**Screening films with (11-20) faces for a target ionisation energy**

The question was which of 10 films with (11-20) faces had an ionisation energy of 5.091 eV, within 0.070 eV. The ionisation energy was calculated for one candidate at a time with HSEsol in the unnamed code. The geometries used here came from an earlier relaxation with r2SCAN. Earlier calculations had given the band gap for each candidate, listed in the table below.

| candidate | crystal structure | film | band gap (eV) |
|---|---|---|---|
| NaCrS2(11-20) | R-3m | 8.8 Å | 1.20 |
| HgZnTe2(11-20) | R3m | 8.9 Å | 1.78 |
| Ga4SbAsP2(11-20) | R3m | 10.2 Å | 1.16 |
| In5Sb2AsP2(11-20) | R3m | 8.7 Å | 1.41 |
| Y2GaInN4(11-20) | R-3m | 5.0 Å | 0.76 |
| Ga2BSbAs2(11-20) | P3m1 | 7.8 Å | 1.27 |
| AlInBiAs(11-20) | R3m | 20.1 Å | 0.59 |
| Cs2O(11-20) | R-3m | 8.2 Å | 1.65 |
| Si3Sn(11-20) | P3m1 | 4.0 Å, H-capped | 3.41 |
| In4CdSb4S(11-20) | R3m | 6.8 Å | 0.91 |

In earlier results for films with (11-20) faces, those with a larger band gap tended to have a higher ionisation energy. Candidates were chosen with this in mind.

1. The calculation for Ga4SbAsP2(11-20), the starting candidate, gave 5.247 eV.
2. Since the value exceeded the target, the next candidate was In4CdSb4S(11-20), with a smaller band gap of 0.91 eV. Its result was 5.133 eV.

In4CdSb4S(11-20) met the target with 5.133 eV, after two runs.